**Share of Mg replaced by Cd as a control on the band gap of MgCN2 (R-3m)**

We want the band gap of MgCN2 (R-3m) at 2.45 eV, within 0.07 eV. Calculations with PBEsol in Quantum ESPRESSO 7.5 tell us which share of Mg replaced by Cd achieves this. Runs are available at 0, 33.3, 66.7 and 100 % and at no other setting, so the answer must be one of these.

We start with 100 % and obtain 2.24 eV. Our first choice is the setting at one end of the range, and the result is too low. Only one side is left to search. We continue with 33.3 %, which gives 2.83 eV.

If we draw a straight line through the last two results, it hits the target near 76 %. At 66.7 %, the nearest setting, we obtain 2.42 eV. This is within the tolerance, so the search stops here.